The question addressed is at which strain along [100] under uniaxial stress the density of CaTi2PbO6 (P4mm) comes to 5.887 g/cm³, within 0.005 g/cm³. It is answered with r2SCAN+SOC calculations in the unnamed plane-wave code. Calculations can be carried out at -1.5, -1, -0.5 and 0 % and at no other settings.

A first run is made at 0 % and gives 5.896 g/cm³. The first run was made at one end of the available settings, and its value was too high. Only settings on one side remain, so -0.5 % was run next. It gave 5.873 g/cm³. Between the adjacent settings -0.5 % and 0 % the result passes 5.887 g/cm³, but neither run is within the tolerance. The search therefore ends with no setting found. 5.896 g/cm³, for 0 %, is the closest value, and a straight line between the two results reaches 5.887 g/cm³ at about -0.20 %.